For ZnCdTe2 (R3m), the aim is a mean nearest-neighbour distance of 2.666 Å, within 0.001 Å, by adjusting the biaxial strain in the (0001) plane. Each run is calculated with AM05 in Quantum ESPRESSO 7.5. No settings other than -2.25, -1.5, -0.75 and 0 % were accessible to the calculations.

A first calculation at 0 % gives 2.686 Å.
Since stretching a crystal usually moves its atoms apart and the present value is too high, -1.5 % is the natural next setting. It yields 2.673 Å.
A linear estimate from the last two runs puts the target near -2.31 %. The closest setting available is -2.25 %, which gives 2.666 Å.
This falls within the tolerance, which concludes the search.